## A crystal with a target maximum zone-centre phonon frequency without LO shift among crystals that contain magnesium

The aim is to find which of 8 crystals that contain magnesium has a maximum zone-centre phonon frequency without LO shift of 697 cm⁻¹, within 10 cm⁻¹. The maximum zone-centre phonon frequency without LO shift is calculated for one candidate at a time, with PBE in the unnamed plane-wave code. The bulk modulus of each candidate is known from earlier calculations. The following table lists these values.

```
candidate	structure	bulk modulus (GPa)
Mg2ZnCdS4	Pm	57.3
MgZn3O4	P3m1	125.0
MgHgS2	P-4m2	52.6
Mg2TiSiO6	R3	173.5
MgCuP	P-62m	94.4
MgZnSe2	P4/mmm	64.6
Mg2CdHgSe4	Pmm2	44.1
Ca3Mg2	P4/mbm	22.6
```

Earlier results for crystals that contain magnesium show that those with a higher bulk modulus mostly have a higher maximum zone-centre phonon frequency without LO shift. This guides the choice of candidates. The first calculation is for MgCuP. It yields a maximum zone-centre phonon frequency without LO shift of 316 cm⁻¹. Since the result is too low, Mg2TiSiO6 is chosen next for its higher bulk modulus of 173.5 GPa. It yields 704 cm⁻¹. With this result, the target of 697 cm⁻¹ is met within the tolerance. The crystal sought has thus been found.